A density of 2.7 g/cm³, to within 0.1 g/cm³, is the aim of a search among 11 crystals that contain arsenic. Candidates are calculated one at a time with rSCAN in GPAW. Known values of the mean atomic mass are given for all candidates in the following table.

```
candidate          mean atomic mass (u)
GaIn2As3 (I-4m2)                     87
Ga2AsP (R3m)                         61
GaAlAs2 (P3m1)                       62
Al4AsP3 (I-42m)                      34
GaSbAs2 (R3m)                        85
TiWAs2 (Imm2)                        95
In6SbAs2P3 (P3m1)                    88
B2SbAs (R3m)                         55
Al2AsP (R3m)                         40
Al3As2P (Cmc2_1)                     44
Li3As (Fm-3m)                        24
```

Among crystals that contain arsenic, a higher density is mostly seen where the mean atomic mass is higher, according to earlier results. This guides the selection.

1. A density of 4.7 g/cm³ is obtained for the first candidate, Ga2AsP.
2. The value lies above the target. The next candidate, Al2AsP, has a lower mean atomic mass (40 u) and yields 3.1 g/cm³.
3. A straight line through the last two results places the target at a mean atomic mass of about 35 u. Of the remaining candidates, Al4AsP3 comes nearest (34 u) and gives 2.7 g/cm³.

With this result, the search is concluded. This crystal meets the target.